**Which of the crystals of three elements has the wanted minimum direct gap**

Which of 10 crystals of three elements has a minimum direct gap of 2.748 eV, within 0.100 eV? The minimum direct gap is calculated for one candidate at a time with PBEsol in the unnamed code.

The table below lists the formation energy for each candidate. These values come from earlier calculations.

| candidate | structure | formation energy (eV/atom) |
|---|---|---|
| ScIn3N4 | P3m1 | −0.4286 |
| BaSO3 | P2_1/m | −2.2809 |
| SrZn2O3 | Immm | −1.8931 |
| SrTiO3 | R-3 | −3.1413 |
| MgCdTe2 | I-42d | −0.6014 |
| LuCN | C2/m | −0.5694 |
| ScAlN2 | I-42d | −1.5047 |
| TiSnO4 | I-4m2 | −2.3604 |
| GaCuS2 | R-3m | −0.3966 |
| AlSiP3 | Pnma | −0.3468 |

For crystals of three elements, earlier results give a useful rule: when the formation energy is higher, the minimum direct gap is mostly smaller. The choice below follows this rule.

The first calculation is for GaCuS2 and gives 1.370 eV. Too low. Following the rule of thumb, we pick ScAlN2, with a lower formation energy of −1.5047 eV/atom. The result is 2.647 eV. Linear estimate from the last two results: formation energy about −1.5923 eV/atom. The nearest remaining candidate, SrZn2O3 at −1.8931 eV/atom, gives 1.914 eV. Against the expected tendency, SrZn2O3 moved the result away from the target. The formation energy alone does not determine the outcome. The search goes on. To raise the result, we choose a lower formation energy. The candidate TiSnO4 (−2.3604 eV/atom) gives 2.739 eV. The result lies within the tolerance around the target, which makes this crystal the answer to the search.